The question is which of 10 crystals of space group Pmmm that contain nitrogen has a density of states near the Fermi level of 0.50 states/eV per atom, within 0.01 states/eV per atom. It is answered by calculating the density of states near the Fermi level of the candidates one by one, with PBEsol in the unnamed plane-wave code. Before the search is started, the known values of volume per atom for the candidates are listed, taken from earlier calculations.

\begin{tabular}{lr}
\hline
candidate & volume per atom (Å³) \\
\hline
HfTi3N4 & 9.90 \\
Hf3TiN4 & 10.96 \\
Cd2Co3Ni3N2 & 10.89 \\
Hf3NbN4 & 11.19 \\
ZrTi3N4 & 9.99 \\
Ti3MoN4 & 9.42 \\
Hf3VN4 & 10.83 \\
Ti3NbN4 & 9.62 \\
ZrHfTi2N4 & 10.59 \\
ZrHf3N4 & 11.50 \\
\hline
\end{tabular}

The choice of candidates can be guided by earlier results for crystals of space group Pmmm that contain nitrogen. In those, the density of states near the Fermi level was mostly lower when the volume per atom was larger. First, Hf3VN4 is calculated, and a value of 0.42 states/eV per atom is found. This result is too low, so a crystal with a smaller volume per atom is chosen next: ZrHfTi2N4, whose volume per atom is 10.59 Å³. It gives 0.40 states/eV per atom. For ZrHfTi2N4, the result moved away from the target rather than towards it. It can be seen that volume per atom is not the only thing that matters. The search is therefore carried on. A smaller volume per atom should bring the value up, so ZrTi3N4 is chosen, with 9.99 Å³. Its result is 0.39 states/eV per atom. The result for ZrTi3N4 has moved away from the target, against the rule of thumb. So volume per atom is not all that counts, and the search is continued. A smaller volume per atom should bring the value up, so Ti3MoN4 is chosen, with 9.42 Å³. Its result is 0.50 states/eV per atom. This crystal is therefore the one that was looked for, and the search is complete.